Candidates: 10 crystals of space group C2/m. Target effective hole mass: 0.59 mₑ, within 0.05 mₑ. Method: LDA in SIESTA, one candidate at a time. These calculations start from structures relaxed with PBE. Known values of the band gap, from earlier calculations, are as follows:

```
candidate	band gap (eV)
Sc3In2N5	1.097
Sc3Al2N5	0.388
Sc3Ga2N5	0.741
CsLiAu2S2	2.193
Al4SiO8	4.382
Si6GeSnO16	2.910
MnPbS2	0.407
Ca4AsPI2	1.613
KZr2BiO6	2.938
Li2TaNbO6	3.590
```

Earlier results cover crystals of space group C2/m. In these, the effective hole mass is mostly larger where the band gap is larger. The search uses this as a guide. The search starts with KZr2BiO6. The result is 0.70 mₑ. The value lies above the target. A candidate with a smaller band gap is needed. Si6GeSnO16, at 2.910 eV, gives 1.30 mₑ. The result for Si6GeSnO16 moved away from the target. This goes against the rule of thumb. The band gap alone does not decide the outcome. We are above the target. Next is CsLiAu2S2, with a smaller band gap of 2.193 eV. Its result is 1.00 mₑ. Linear estimate for the band gap: about 1.213 eV. Nearest remaining candidate: Sc3In2N5, at 1.097 eV. Result: 0.46 mₑ. A straight line through the last two results points to a band gap of roughly 1.361 eV. Among those left, Ca4AsPI2 is nearest with 1.613 eV. Its result is 0.62 mₑ. This is the crystal sought. The search ends after five runs.